This search covers 12 crystals of three elements. The goal is a longitudinal speed of sound of 3.183 km/s within 0.200 km/s, and candidates are calculated one after another using PET-OMat-S in UPET.

The mean atomic mass is already known for every candidate and is listed below.

| candidate | mean atomic mass (u) |
|---|---|
| Sc2AlN3 (Immm) | 26 |
| HfGe2Sn (P-4m2) | 111 |
| YMnAl (P4/nmm) | 57 |
| GaAlN2 (R-3m) | 31 |
| MnCdO2 (Cm) | 50 |
| In2AuSb3 (Imm2) | 132 |
| NiPtW2 (Pmmm) | 155 |
| CsHg4As3 (P4/mmm) | 145 |
| In4CuPd (P4/mmm) | 105 |
| LaMn4Zn8 (I4/mmm) | 68 |
| WSiC2 (P3m1) | 59 |
| In2MoO6 (P-31m) | 47 |

In earlier results for crystals of three elements, candidates with a higher mean atomic mass mostly showed a lower longitudinal speed of sound. That trend guides the selection here. Starting with YMnAl, we obtain 4.709 km/s. Too high. We move to a crystal with a higher mean atomic mass, namely LaMn4Zn8 (68 u), which gives 3.318 km/s. That meets the requirement, and this crystal is the one the search was after. The search took two runs.